We calculate the density of 10 crystals that contain oxygen one by one with PBEsol in Quantum ESPRESSO 7.5 until one lands within 0.10 g/cm³ of 8.65 g/cm³. The mean atomic mass is known beforehand for each candidate:

\begin{tabular}{lrr}
\hline
candidate & structure & mean atomic mass (u) \\
\hline
Y2ScAu3O6 & C2/m & 76 \\
AlIn3O6 & Cm & 47 \\
Zn4S3O & Pm-3m & 47 \\
TaNbP2O10 & P4mm & 35 \\
Zr2HfTiS2O6 & C2 & 47 \\
BaSrMo2O6 & P4/mmm & 51 \\
Sr2TiSnO6 & I4/m & 44 \\
AlRu2O4 & spinel & 42 \\
LiLaTa2O7 & I-4m2 & 56 \\
SnPbO3 & Amm2 & 75 \\
\hline
\end{tabular}

For crystals that contain oxygen, earlier results link a higher mean atomic mass to a higher density in most cases, and the search follows this trend.

Starting with Sr2TiSnO6, we obtain 5.83 g/cm³. Below target. Next comes SnPbO3, with a higher mean atomic mass (75 u), and the result is 8.97 g/cm³. To bring the value down, we pick a crystal with a lower mean atomic mass, BaSrMo2O6 at 51 u. It gives 6.75 g/cm³. That is too low, so the next candidate has a higher mean atomic mass: LiLaTa2O7, at 56 u. It gives 6.98 g/cm³. The search ends without a match. The results so far and the search rule put the wanted crystal at a mean atomic mass between 56 u and 75 u, but no untried candidate falls in that range. The closest result belongs to SnPbO3, at 8.97 g/cm³.